Search for a target volume per atom among crystals of space group R-3m

The aim is to find which of 12 crystals of space group R-3m has a volume per atom of 27.15 Å³, within 0.80 Å³. The volume per atom is calculated for one candidate at a time with revPBE in GPAW 26.7.0. The table below lists each candidate together with its mean atomic mass, which is already known.

```
candidate  mean atomic mass (u)
Ti8C5                     34.08
CuIr                     127.88
ScAuF4                    52.99
Si3Ge3N8                  29.59
TaCu                     122.25
ScCuF4                    30.75
InAlN2                    42.45
Cd2TeSe                  107.85
ScInN2                    46.95
Pb2TeSe                  155.24
Sn2TeSe                  111.00
PtIr                     193.65
```

For crystals of space group R-3m, a higher mean atomic mass has in earlier results usually been accompanied by a larger volume per atom. The next candidate was selected accordingly.

1. Pb2TeSe is calculated first and gives 33.33 Å³.
2. This result is too high, so a crystal with a lower mean atomic mass is taken next: Sn2TeSe, with 111.00 u. It gives 30.82 Å³.
3. By a straight line through the last two points, the target corresponds to a mean atomic mass of about 46.31 u. ScInN2, with 46.95 u, is the closest of the remaining crystals and gives 12.38 Å³.
4. A straight line through the last two results puts the target at a mean atomic mass of about 98.25 u. Of the remaining candidates, Cd2TeSe comes nearest, with 107.85 u, and gives 26.71 Å³.

As the result lies within the tolerance, the search ended with this crystal.